Problem: at which pressure does the volume per atom of HfSi2O6 (C222) reach 16.02 Å³, within 0.30 Å³? I answer this with PBEsol calculations in VASP. Runs are only possible at 0, 5, 10 and 20 GPa.

The first run, at 0 GPa, gives 16.95 Å³. 10 GPa is the next setting I try, because the value is too high and pressure lowers the volume per atom. It yields 15.31 Å³. The straight line through the last two runs crosses the target at about 5.7 GPa. I therefore calculate at 5 GPa, the nearest setting, which yields 16.16 Å³. With this I have met the target of 16.02 Å³ after three runs.